### A search of crystals that contain tungsten for a given Debye temperature

Given 9 crystals that contain tungsten, we look for one whose Debye temperature equals 553.9 K within 10.0 K, calculating candidates one by one with PET-MAD-S 1.6 in UPET. From earlier calculations, the candidates have the following mean nearest-neighbour distance:

| candidate | structure | mean nearest-neighbour distance (Å) |
|---|---|---|
| Al2WSnO8 | Cm | 1.8352 |
| TaW3 | Ama2 | 2.6253 |
| HfTiW2O8 | Cmmm | 1.9936 |
| TiAlWC | P-3m1 | 2.2753 |
| ZrWN2 | P-6 | 2.1053 |
| Ta3AgPtW3 | Pmmm | 2.7660 |
| TaW | Cmmm | 2.7959 |
| Ta2NbWSe8 | P2/m | 2.5497 |
| VW2N3 | R32 | 2.1360 |

In earlier results for crystals that contain tungsten, crystals with a larger mean nearest-neighbour distance mostly have a lower Debye temperature. This rule, which applies to crystals that contain tungsten, directs the search. We begin with VW2N3 and obtain 525.8 K. This is too low, so a crystal with a smaller mean nearest-neighbour distance is tried next: ZrWN2, whose mean nearest-neighbour distance is 2.1053 Å. It gives 548.4 K. This is the required crystal. The search took two runs.